I want to find the pressure at which the maximum zone-centre phonon frequency without LO shift of SrO (rock salt) reaches 249.5 cm⁻¹, within 4.0 cm⁻¹, using PBEsol calculations in VASP 6.6.1. I can only run the calculations at 0, 4, 8, 12 and 16 GPa.

The first run, at 0 GPa, gives 206.1 cm⁻¹.

My starting point was already at the end of the range, and the result there was too low. That leaves only one direction to go, so the next run was 4 GPa, which gave 229.9 cm⁻¹.

Drawing a straight line through the last two points puts the target near 7.3 GPa. At 8 GPa, the nearest available, the result is 250.2 cm⁻¹.

This is within tolerance, so the search ends after three runs.